### Search over biaxial strain in the (0001) plane for the density of Al2PN (P3m1)

This search looks for the biaxial strain in the (0001) plane that gives Al2PN (P3m1) a density of 2.798 g/cm³, with a tolerance of 0.008 g/cm³. All runs use PBEsol+D3(BJ) in SIESTA. Runs are available only at -2, -1, 0, +1 and +2 %.

At 0 %, the first result is 2.780 g/cm³. So far the value was too low. The next setting, −2 %, lies on the side indicated by the fact that stretching a crystal usually lowers its density. Its result was 2.866 g/cm³. A setting between −2 % and 0 %, −1 %, is tried next because the target lies there. It gives 2.822 g/cm³. Between the adjacent settings −1 % and 0 %, the result passes the target of 2.798 g/cm³. Both values miss the tolerance. The best available is 0 %, giving 2.780 g/cm³. Interpolating linearly, the target would be reached at about −0.4 %.